We look for the biaxial strain in the (0001) plane that brings the volume per atom of AlIn3O6 (R3) to 11.088 Å³, within 0.020 Å³, calculating each setting with LDA in VASP 6.6.1. Only the settings -1.6, -0.8, 0, +0.8 and +1.6 % are available, so the search is limited to these values.

The first run, at 0 %, gives 11.267 Å³. Our value is too high, and stretching a crystal usually gives it more volume. The search therefore moves to -1.6 %, where we get 11.083 Å³. This meets the target of 11.088 Å³ within the tolerance. The search is complete.